Starting from 16 crystals of space group I-4 that contain nitrogen, candidates were calculated one by one with r2SCAN in VASP 6.6.1 to find one with a band gap of 1.3 eV, within 0.1 eV. The table below lists the volume per atom of the candidates, taken from earlier calculations.

```json
[
  {"candidate": "HfSn5N8", "volume per atom (Å³)": 15.135},
  {"candidate": "Zn2AlPN4", "volume per atom (Å³)": 10.356},
  {"candidate": "Ga4As2PN", "volume per atom (Å³)": 18.707},
  {"candidate": "Si5GeN8", "volume per atom (Å³)": 9.824},
  {"candidate": "YAlGa2N4", "volume per atom (Å³)": 12.621},
  {"candidate": "ScZn2PN4", "volume per atom (Å³)": 11.348},
  {"candidate": "YAlIn2N4", "volume per atom (Å³)": 14.709},
  {"candidate": "In4As2PN", "volume per atom (Å³)": 23.956},
  {"candidate": "YScGa2N4", "volume per atom (Å³)": 13.688},
  {"candidate": "ZrSi4GeN8", "volume per atom (Å³)": 10.745},
  {"candidate": "YGa2InN4", "volume per atom (Å³)": 13.908},
  {"candidate": "AlGaIn2N4", "volume per atom (Å³)": 13.039},
  {"candidate": "Al4As2PN", "volume per atom (Å³)": 18.302},
  {"candidate": "Si2GeSnN4", "volume per atom (Å³)": 12.679},
  {"candidate": "ZnSi2GeN4", "volume per atom (Å³)": 11.241},
  {"candidate": "AlIn2AsN4", "volume per atom (Å³)": 14.143}
]
```

Candidates were chosen using a trend seen in earlier results for crystals of space group I-4 that contain nitrogen, where a larger volume per atom mostly came with a smaller band gap. The search started from YScGa2N4, which gave 2.9 eV. To bring the value down, a larger volume per atom was needed. Al4As2PN, with a volume per atom of 18.302 Å³, came next and gave 1.3 eV. This crystal met the target of 1.3 eV and was therefore the one sought.